Looking for the share of As replaced by Sb that gives GaInAsP (Cm) a formation energy of -0.232 eV/atom (within 0.006 eV/atom). Using PET-OMAD-S in UPET. Settings are limited to 0, 33.3, 66.7 and 100 %. Other values cannot be run.

Run 1, at 66.7 %, gives -0.165 eV/atom. Over the target. A second setting is needed, 100 %. Result is -0.120 eV/atom. Direction was wrong. Other side, 0 %, gives -0.236 eV/atom. This meets the target of -0.232 eV/atom. Done after three runs.